The target is a static permittivity of 9.34 for CaCO3 (R-3c), to within 0.20. The setting varied is pressure, and each run uses PBEsol in VASP. Runs exist for 0, 2, 4 and 6 GPa only.

Starting at 6 GPa yields 14.63.

Too high a value at the very first setting, which lies at one end of the range, leaves settings on one side only. Of these, 2 GPa is tried next and gives 9.25.

Here the result is close enough to 9.34 to fall within the tolerance, which ends the search.

For exactly 9.34, interpolating between runs gives a setting of about 2.07 GPa.